This memo describes a search for the strain along [100] under uniaxial stress at which Zr2TiSiO8 (Cmmm) has a density of 4.893 g/cm³, with a tolerance of 0.004 g/cm³. The calculations use r2SCAN in the unnamed plane-wave code. Calculations are available only at the following settings: -3, -2, -1 and 0 %.

The first run, at −1 %, gives 4.924 g/cm³. At this stage the result is too high. It is known that stretching a crystal usually lowers its density. The search therefore moves to 0 %, where the value is 4.896 g/cm³. The result is close enough to the target, and the search stops after two runs.